# Adjusting the strain along [0001] under uniaxial stress to bring Zn4Hg4SeS7 (P3m1) to a target volume per atom

Search for the strain along [0001] under uniaxial stress that brings the volume per atom of Zn4Hg4SeS7 (P3m1) to 23.43 Å³, within 0.02 Å³, using PBE calculations in the unnamed code. Only -4.5, -3, -1.5 and 0 % can be run, and nothing else is available.

Began at 0 % and got 23.84 Å³. The result is too high, and stretching a crystal usually gives it more volume. Moved to −1.5 % accordingly, which gives 23.70 Å³.

The last two runs, joined by a straight line, meet the target at roughly −4.4 %. Using −4.5 %, the nearest available, gives 23.44 Å³. This is close enough to 23.43 Å³, so the search ends here, after three runs.